In this example we want to find the biaxial strain in the (001) plane at which the strain normal to the plane of Si6SnC7 (I-4m2) comes to -1.49 %, within 0.10 %. We answer this with calculations using PBE in VASP. Only -2, -1, +1 and +2 % are available as settings for the runs, and any answer must be chosen from among them.

At +1 %, the starting point of the search, the result is -0.71 %.

With a value that is too high, we can use what physics tells us to pick the next setting. In this case a crystal that is stretched in a plane usually gets thinner across it, which points toward +2 %, and that setting gives -1.43 %. This is close enough to -1.49 % to count as a match, so no further runs are needed. In total we made two runs.